The question here is which of 12 crystals of space group R-3 has a mean nearest-neighbour distance of 2.781 Å, within 0.040 Å. I calculated the mean nearest-neighbour distance for one candidate at a time with SevenNet-0 in SevenNet.

The following table gives the known mean atomic mass for every candidate.

| candidate | mean atomic mass (u) |
|---|---|
| MgGeSe3 | 66.77 |
| MgSnO3 | 38.20 |
| In2O3 | 55.53 |
| YCu3Se3 | 73.78 |
| Hf3Au4 | 189.05 |
| Si | 28.09 |
| NbGa10Mo | 73.84 |
| MgSiO3 | 20.08 |
| Mg2TiSiO6 | 22.06 |
| NbCo10Mo | 64.85 |
| Y2AlGaO6 | 37.05 |
| Ta3RuO8 | 64.33 |

Earlier results show a tendency among crystals of space group R-3: a higher mean atomic mass mostly goes with a larger mean nearest-neighbour distance. This served as a guide for the choice. A first calculation for Si gave 2.372 Å. As the result was below the target, the next candidate needed a higher mean atomic mass. NbGa10Mo, with 73.84 u, gave 2.756 Å. With this result inside the tolerance, this crystal is the one sought, found after two runs.